The task is to find, among 11 films with (111) faces, a crystal whose surface energy is 1.87 J/m² within 0.05 J/m². Each candidate is computed in turn with EAM in LAMMPS. For each candidate, the mean nearest-neighbour distance from earlier calculations is listed here.

| candidate | crystal structure | film | mean nearest-neighbour distance (Å) |
|---|---|---|---|
| TaAg3(111) | Cu3Au type | 7.2 Å | 2.814 |
| Ni(111) | fcc | 16.2 Å | 2.484 |
| FeCo3(111) | Cu3Au type | 4.0 Å | 2.468 |
| FeNi3(111) | Cu3Au type | 8.2 Å | 2.488 |
| Co(111) | fcc | 12.2 Å | 2.482 |
| NiAg3(111) | Cu3Au type | 11.3 Å | 2.749 |
| AgAu3(111) | Cu3Au type | 9.4 Å | 2.788 |
| Ru(111) | fcc | 11.0 Å | 2.707 |
| Co3Cu(111) | Cu3Au type | 4.1 Å | 2.473 |
| Ag3Pd(111) | Cu3Au type | 9.4 Å | 2.783 |
| AuPd3(111) | Cu3Au type | 11.3 Å | 2.740 |

Among films with (111) faces, earlier results show that the surface energy is mostly lower where the mean nearest-neighbour distance is larger. This rule guides the search.

The first candidate is AgAu3(111), whose surface energy comes out as 0.94 J/m².

Too low, then. Next is Ni(111), whose mean nearest-neighbour distance of 2.484 Å is smaller, and it yields 1.44 J/m².

As the value falls short of the target, the next candidate should have a smaller mean nearest-neighbour distance. This is FeCo3(111), at 2.468 Å, which gives 1.82 J/m².

This is the crystal we were looking for, so the search ends.